To find the strain along [110] under uniaxial stress at which GaInAs2 (P-4m2) has a volume per atom of 25.85 Å³ (within 0.02 Å³), I ran a series of PET-MAD-S 1.6 calculations with UPET. Runs are only possible at -1.5, 0, +1.5 and +3 %, so the answer has to come from one of those settings.

The search begins at 0 %, which gives 25.57 Å³. Because stretching a crystal usually gives it more volume, a result that is too low points toward +1.5 %. Running that setting gives 25.70 Å³.

Following a linear estimate based on the last two runs, the target lies near +3.2 %. The nearest available choice, +3 %, gives 25.84 Å³. The result is within the tolerance, which ends the search after three runs.